Among 11 crystals that contain silicon, one with a volume per atom of 7.92 Å³ ± 0.30 Å³ is sought. Each candidate is calculated in turn, using PBE in the unnamed plane-wave code.

Candidates and their known mean atomic mass:

```
candidate   structure  mean atomic mass (u)
NbSi2          P6_422                 49.69
Si3Sn4           R-3m                 79.87
TaSiO4         P6/mmm                 45.51
Si3B4             P-6                 18.21
Si5C19             P1                 15.36
Ru2Si           P-6m2                 76.74
TaSi        NiAs type                104.52
SiAs3      Cu3Au type                 63.21
Ni3Si            Fmm2                 51.04
Si3C            P-6m2                 24.07
MnSi4           Im-3m                 33.46
```

Guide for the choice: in earlier results on crystals that contain silicon, those with a higher mean atomic mass mostly had a larger volume per atom. Starting with TaSiO4, the calculation gives 14.08 Å³. Above target. Si5C19, whose mean atomic mass is lower at 15.36 u, gives 7.72 Å³. This is the crystal that was sought. The search ends.